Among 10 crystals of two elements, one with an effective hole mass of 0.557 mₑ, within 0.080 mₑ, was sought. Candidates were calculated one after another with PBEsol+D3(BJ), using GPAW 26.7.0. The geometries used here came from an earlier relaxation with PBEsol.

The band gap of each candidate, known from earlier calculations, was as follows.

```
candidate          band gap (eV)
SrH2 (Pnma)                2.871
AlP (zinc blende)          1.476
BaH2 (Pnma)                2.475
CaH2 (Pnma)                2.801
GaP (zinc blende)          1.535
AlN (wurtzite)             4.123
SiO2 (P4_12_12)            5.586
SiC (zinc blende)          1.264
BSb (zinc blende)          0.672
NaN3 (C2/m)                3.897
```

Among crystals of two elements, a larger band gap had mostly gone with a larger effective hole mass in earlier results. The choice was guided by this.

The first candidate was SiO2, whose effective hole mass came out as 1.771 mₑ. To bring the value down, NaN3 was calculated next, its band gap being 3.897 eV and thus smaller. The result was 2.288 mₑ. NaN3 went against the expected trend, moving away from the target, which showed that more than the band gap mattered. A candidate with a smaller band gap was needed because the result was too high. SiC, with 1.264 eV, gave 0.502 mₑ. The crystal therefore met the requirement, and the search stopped here.